## The biaxial strain in the (001) plane at which SrTiO3 (I4/mcm) reaches a set band gap

The band gap of SrTiO3 (I4/mcm) depends on the biaxial strain in the (001) plane. The aim is a value of 4.062 eV, within 0.010 eV. The runs use PBEsol0 in VASP. The crystal structures had been relaxed with PBEsol before these calculations. Calculations are available only at -3, -2, -1 and 0 %.

The search starts at −1 %. The result is 4.149 eV. The target is lower than this. To learn which way to go, a second run is made at −3 %. It yields 4.328 eV. The straight line through the last two points gives 0.0 %. The nearest possible setting is 0 %. There the value is 4.058 eV. The target of 4.062 eV is reached within the tolerance. The search ends after three runs.